To find where the minimum direct gap of LaAl2BiO6 (R32) equals 2.62 eV within 0.01 eV, we vary the biaxial strain in the (0001) plane and calculate each setting with PBEsol in the unnamed plane-wave code. We compute this quantity only at -1, 0, +1 and +2 %.

We start at 0 % and obtain 2.81 eV. The value exceeds the target. Since one run does not reveal the direction, we calculate a second point at +2 % and obtain 2.62 eV. This run satisfies the tolerance and completes the search.